Goal: the pressure at which TaAlSe4 (P-6m2) has a density of 7.010 g/cm³, within 0.020 g/cm³. Calculations with PBE+D3(BJ) in GPAW 26.7.0. The settings are limited to 0, 0.5, 1 and 1.5 GPa.

At 0 GPa the result is 6.970 g/cm³. The result so far is too low, and pressure raises the density. 0.5 GPa is therefore next and gives 7.046 g/cm³. The search ends with no setting in tolerance. The results for the neighbouring settings 0 GPa and 0.5 GPa bracket the target of 7.010 g/cm³. 0.5 GPa comes closest, at 7.046 g/cm³. Interpolating linearly between them gives about 0.26 GPa.